**Finding the strain along [010] under uniaxial stress that gives Ti2TaVO8 (P1) a set transverse strain**

The task was to find the strain along [010] under uniaxial stress that brought the transverse strain of Ti2TaVO8 (P1) to 0.78 %, within 0.09 %. Calculations were done with PET-OMat-S in UPET 0.3.1. Only the settings -3, -1.5, +1.5 and +3 % were accessible to the calculations.

The search began at -1.5 %, with a result of 0.48 %.

Because a crystal that is stretched in one direction usually shrinks across it, and the value so far was too low, we moved to -3 %. It gave 0.95 %. The target of 0.78 % fell between the results of two adjacent settings, -3 % and -1.5 %. Neither was within the tolerance, so the search found no setting. The closest result, 0.95 %, came from -3 %. A linear estimate placed the target near -2.5 %.